Screening crystals that contain nickel for a chosen maximum zone-centre phonon frequency without LO shift

Which of 11 crystals that contain nickel has a maximum zone-centre phonon frequency without LO shift of 442 cm⁻¹, within 20 cm⁻¹? I calculated the maximum zone-centre phonon frequency without LO shift with LDA in CP2K 2026.2, one candidate at a time. The following table shows, for every candidate, the volume per atom known from earlier calculations.

```
candidate  structure  volume per atom (Å³)
CoNiO2          R-3m                   9.0
Al2Ni      CdI2 type                  12.9
Ni2NCl         P-4m2                  12.0
Ni2HN          P-4m2                   7.8
Co2NiTe4      spinel                  20.3
Ni3Sn4          C2/m                  16.9
TiNiSi2         Pmmn                  12.7
ZnNiCu2       P4/mmm                  11.1
Al2CoNi       P4/mmm                  11.1
Ni4Te3Se        P4mm                  18.6
CdNi3C         Pm-3m                  10.8
```

I relied on a trend seen in earlier results for crystals that contain nickel: where the volume per atom is larger, the maximum zone-centre phonon frequency without LO shift mostly falls.

I started with Al2Ni, which gives 372 cm⁻¹. The result lies below the target, so the next candidate was Ni2NCl, with a smaller volume per atom of 12.0 Å³. Its result is 759 cm⁻¹. The linear estimate from the last two results is a volume per atom of about 12.7 Å³. Among the remaining crystals, TiNiSi2 with 12.7 Å³ is nearest, and its result is 449 cm⁻¹. This is the crystal sought, with a value that matches 442 cm⁻¹ within the tolerance.